Calculations with HSE06@PBE in GPAW were used to find at which pressure the minimum direct gap of GaN (wurtzite) came to 3.662 eV, within 0.020 eV. Before these calculations, all structures were relaxed with PBEsol. No runs were possible at settings other than 0, 3, 6, 9 and 12 GPa.

The search began at 0 GPa, which gave 3.198 eV. Starting from an extreme setting gave a value that was too low. With every remaining setting on one side, 6 GPa was tried next, and the result was 3.439 eV.

From the last two runs, a linear estimate placed the target near 11.6 GPa. The closest setting that could be used was 12 GPa, where the value was 3.657 eV. This met the target within the tolerance. In all, three runs were made.